Finding the pressure at which La2ZnNiSb4 (P-4m2) reaches a given mean nearest-neighbour distance

We want to find the pressure that brings the mean nearest-neighbour distance of La2ZnNiSb4 (P-4m2) to 2.84 Å, with a tolerance of 0.01 Å, using PBEsol calculations in VASP. In this exercise the calculations can be carried out only at the settings 0, 2, 4 and 8 GPa, so the answer must be chosen from among these values.

Our first run is made at 0 GPa, and it gives 2.90 Å. At this stage the value is too high. It is known that pressure usually brings the atoms closer together, and so the setting 2 GPa should bring the value closer to the target. The run gives 2.88 Å.

Since the last step helped but fell short, we go on to 4 GPa, which gives 2.86 Å. That moved towards the target without reaching it, so the next run goes on to 8 GPa and yields 2.84 Å. The result lies within the tolerance, and the search for 2.84 Å is complete after four runs.